At what strain along [110] under uniaxial stress does KNbO3 (P4mm) reach an electronic permittivity of 5.710, within 0.006? To find out, I run calculations with PBEsol in the unnamed plane-wave code. For reference, the settings that can be run are -2.25, -1.5, -0.75 and 0 %. Values in between cannot be computed directly.

At -1.5 % the result is 5.692. That is too low. With one run it is not yet clear which way to go, so a second run is made at -2.25 %. It gives 5.615. This made things worse, so I switch to the other side and run at 0 %, which gives 5.749. A linear estimate from the last two points puts the target near -0.65 %. I run at -0.75 %, the closest setting, and get 5.707. The target of 5.710 is now met within the tolerance, so the search ends after four runs.